At what strain along [100] under uniaxial stress does the volume per atom of Ti3GeO8 (C2) reach 22.04 Å³, within 0.06 Å³? We answer this with PBE calculations in CP2K. We can carry out calculations at -3.6, -2.4, -1.2 and 0 %, and at no other settings.

We started at 0 %, which gives 22.61 Å³. At this stage the value is too high. Given that stretching a crystal usually gives it more volume, the next setting is −2.4 %, at 21.78 Å³. From the last two runs, a linear estimate gives roughly −1.6 %. The run at −1.2 %, the closest available, yields 22.03 Å³. Close enough to 22.04 Å³, so the search is complete.

The table below summarises each run in turn, in the order carried out.

| strain (%) | volume per atom (Å³) |
|---|---|
| 0 | 22.61 |
| −2.4 | 21.78 |
| −1.2 | 22.03 |